Screening films that contain tin for a specified work function

Which of 17 films that contain tin has a work function of 4.914 eV, within 0.060 eV? To find out, the work function was calculated for one candidate after another with PBE in Quantum ESPRESSO 7.5.

Earlier calculations give the mean nearest-neighbour distance for every candidate, as shown in the following table.

```
candidate       crystal structure                              film  mean nearest-neighbour distance (Å)
Li2SnPb(110)              Heusler                             9.9 Å                                3.002
IrSn4(110)                   Ccce                            11.3 Å                                2.712
CuSnP2(110)                 I-42d                             7.9 Å                                2.310
AuSn4(110)                   Ccce                             5.8 Å                                2.816
InSn(110)                  P4/mmm                            11.7 Å                                3.168
Si6SnPb(11-20)                R3m                            12.3 Å                                2.451
GeSnCl(0001)                    –  7 Å, H-capped, Cl at the surface                                2.400
GeSn(010)                    Fmmm                             5.5 Å                                2.686
LiSn(110)                    P2/m                            10.8 Å                                2.972
WSn2(0001)                 P6_222                            10.0 Å                                2.787
ScSn2S3(001)                    –            8 Å, Sn at the surface                                2.672
Sn2Bi3(11-20)                   –           12 Å, Sn at the surface                                3.027
InAgSn(010)                    Cm                            10.6 Å                                3.000
AuPdSn2(11-20)              P-3m1                             8.4 Å                                2.746
SnP(100)                     I4mm                             9.7 Å                                2.615
MnNi2Sn(110)              Heusler                             4.3 Å                                2.516
Ca2Sn(001)                   Pnma                            14.4 Å                                3.213
```

Previous results indicate that, for films that contain tin, those with a larger mean nearest-neighbour distance tend to have a smaller work function. I used this to select the candidates.

The search started with ScSn2S3(001), giving a work function of 3.503 eV.

The value is below the target, so the next candidate has a smaller mean nearest-neighbour distance. This is CuSnP2(110) (2.310 Å), which gives 4.935 eV.

This lies close enough to the target of 4.914 eV, so the search ended with this crystal after two runs.